## Selection of a crystal of prescribed ionisation energy from films that contain selenium

Objective: one of 11 films that contain selenium with an ionisation energy of 4.663 eV, to within 0.080 eV. Method: HISS in the unnamed plane-wave code, one candidate per run. Structural relaxation was performed with HSE06 before the property calculations.

Previously calculated band gaps for all candidates are as follows.

```
candidate          crystal structure    film  band gap (eV)
Zn2Cd2SeS3(11-20)                R3m   4.0 Å            3.7
Ag2SiSe3(100)                 Cmc2_1   6.0 Å            2.9
Pb5Te3Se2(11-20)                R-3m   8.9 Å            1.6
Cd2SeS(110)                    I-42d   4.2 Å            3.3
La2SeNF(110)                    C2/m  15.1 Å            3.4
Mg2CdSeS2(010)                Cmc2_1   3.6 Å            4.4
CdSn4Se5(110)                   I4/m  13.2 Å            1.1
ZnInAsSe(11-20)                  R3m  12.5 Å            2.0
SrAlGaSe4(100)                P4/nbm   7.7 Å            3.8
InHgPSe(11-20)                   R3m  12.6 Å            1.7
Cd3Hg2SeS4(100)                I-4m2   6.3 Å            2.2
```

For films that contain selenium, a higher ionisation energy is mostly found together with a larger band gap, according to earlier results. Candidates are chosen accordingly.

The first candidate, Pb5Te3Se2(11-20), gives an ionisation energy of 5.219 eV. This is above the target, so the next candidate has a smaller band gap: CdSn4Se5(110), with a band gap of 1.1 eV. It gives 4.649 eV. This crystal meets the criterion. The search ends after two runs.